The aim is to find which of 14 crystals that contain oxygen has a shear modulus of 65.5 GPa, within 3.0 GPa, calculating one candidate at a time with PBEsol in VASP. From earlier calculations, formation energy is already known for each candidate:

```
candidate                  formation energy (eV/atom)
Zn3CdO4 (P3m1)                                 -1.339
Ba2ZrHfO6 (P4/mmm)                             -3.443
BaFeO3 (cubic perovskite)                      -2.050
Cs2IBrO6 (Cm)                                  -0.955
ZrTiSi2N4O2 (P1)                               -1.833
SiSn2O4 (spinel)                               -1.697
MgZn4CdO6 (P2/m)                               -1.531
LaAsO4 (I4_1/a)                                -2.458
LiNbO3 (R3c)                                   -2.679
Zn2AlGa2InO8 (C2/m)                            -1.993
ScSbO4 (Cmmm)                                  -2.445
Bi2O3 (P-3m1)                                  -1.234
CsKTl2O2 (P-1)                                 -0.995
W2S5O (I4/mmm)                                 -0.346
```

Guiding the choice is a rule from earlier results for crystals that contain oxygen: as formation energy rises, shear modulus mostly falls.

The first candidate is W2S5O, with a shear modulus of 44.2 GPa. Too low. Next is Cs2IBrO6, whose formation energy of -0.955 eV/atom is lower, with a result of 12.7 GPa. This moved away from the target. Clearly formation energy is not the only factor, as Cs2IBrO6 shows, and the search continues. Since the result is too low, ScSbO4 is chosen next for its lower formation energy of -2.445 eV/atom, and it gives 92.6 GPa. From the last two results, a straight line points to a formation energy of about -1.940 eV/atom. Closest to that is Zn2AlGa2InO8, with -1.993 eV/atom, which gives 79.8 GPa. Joining the last two results by a straight line gives a formation energy of about -1.488 eV/atom. MgZn4CdO6, with -1.531 eV/atom, is nearest among those left and yields 63.4 GPa. After five runs, MgZn4CdO6 gives 63.4 GPa, which is close enough to 65.5 GPa.